**Picking a crystal with a set Drude plasma energy from crystals that contain germanium**

This brief searches 12 crystals that contain germanium for one whose Drude plasma energy is 7.5 eV, to within 0.2 eV. Each candidate is calculated in turn with PBEsol, using the unnamed code.

The table lists the Fermi velocity of each candidate, taken from earlier calculations.

```
candidate          mean Fermi velocity (×10⁵ m/s)
PtGe (NiAs type)                              7.8
PdSiGe (I-4m2)                                7.4
ZrVGe2 (P4/mmm)                               2.5
ZrTaGe2 (P4/mmm)                              4.6
ZrWGe2 (P-6m2)                                3.8
Mo2SiGe (Heusler)                             4.4
WMoGeC (P3m1)                                 4.6
IrWGe2 (Heusler)                              4.9
InAg2Ge (P4/mmm)                             10.2
WGeC2 (R3m)                                   4.2
CoGe (CsCl type)                              3.2
TiIrRuGe (P4mm)                               2.6
```

Within crystals that contain germanium, those with a higher Fermi velocity have mostly shown a higher Drude plasma energy in earlier results, and this guides the search.

The first candidate is IrWGe2, and its Drude plasma energy comes out as 5.6 eV. To bring the value up, the search moves to a higher Fermi velocity. With 7.8 ×10⁵ m/s, PtGe is chosen, and it gives 7.4 eV. With this result, the search has found its crystal after two runs.